**Search among crystals of space group Cm for a specified Debye temperature**

This memo reports a search among 10 crystals of space group Cm for one with a Debye temperature of 217.4 K, to within 9.0 K. Candidates are calculated one after another with PET-MAD-S 1.6 using UPET. Below are the candidates with their mean nearest-neighbour distance, obtained in earlier calculations.

| candidate | mean nearest-neighbour distance (Å) |
|---|---|
| Ge4Te3Se | 2.7130 |
| TaNb3N5 | 2.1057 |
| HfW2MoSi5 | 2.5632 |
| ScGa2In3N6 | 2.0309 |
| TaNbW2As8 | 2.5812 |
| GaIn4Sb3P2 | 2.5921 |
| AlGa2SbP2 | 2.4107 |
| Zn3CdSeS3 | 2.3714 |
| AlGa2SbN2 | 2.0747 |
| SiGe3Sn2 | 2.4961 |

For crystals of space group Cm, earlier results link a larger mean nearest-neighbour distance to a lower Debye temperature in most cases. The choice of candidates follows that trend.

Run 1: AlGa2SbP2, with 358.6 K. That is too high, so a crystal with a larger mean nearest-neighbour distance is next: Ge4Te3Se, with a mean nearest-neighbour distance of 2.7130 Å. It gives 216.7 K. Target of 217.4 K met. This crystal is the one the search was after.